Among 10 crystals with the Heusler structure, we seek one whose elastic constant C12 is 92 GPa, within 4 GPa. Calculations with PET-OMAD-S in UPET check the candidates one at a time. Earlier calculations supply one number per candidate: its mean nearest-neighbour distance. The table gives these numbers.

\begin{tabular}{lr}
\hline
candidate & mean nearest-neighbour distance (Å) \\
\hline
VInFe2 & 2.5493 \\
HfInCu2 & 2.7356 \\
LiIn2Pd & 2.8210 \\
Ga2CuIr & 2.6025 \\
MgZnAg2 & 2.7607 \\
YAg2Sn & 2.9911 \\
ZnPd2Bi & 2.8172 \\
HfAlCu2 & 2.6577 \\
LiSc2Rh & 2.8025 \\
HfNi2Sn & 2.6855 \\
\hline
\end{tabular}

For crystals with the Heusler structure, earlier results point one way. When the mean nearest-neighbour distance is larger, the elastic constant C12 is mostly lower. That helps decide which candidate to try. The search begins with VInFe2. The calculation gives 165 GPa. To bring the value down, we need a larger mean nearest-neighbour distance. LiSc2Rh has 2.8025 Å and gives 65 GPa. A linear estimate points to a mean nearest-neighbour distance near 2.7341 Å. The nearest remaining candidate is HfInCu2, with 2.7356 Å. Its result is 107 GPa. A linear estimate puts the ideal mean nearest-neighbour distance at about 2.7595 Å. Among those left, MgZnAg2 is nearest with 2.7607 Å. It gives 82 GPa. The search has not found the crystal it was after. Its mean nearest-neighbour distance should be between 2.7356 Å and 2.7607 Å, judging by the results so far and by the rule that steered the search. None of the candidates not yet tried lies there. The nearest result was for MgZnAg2, at 82 GPa.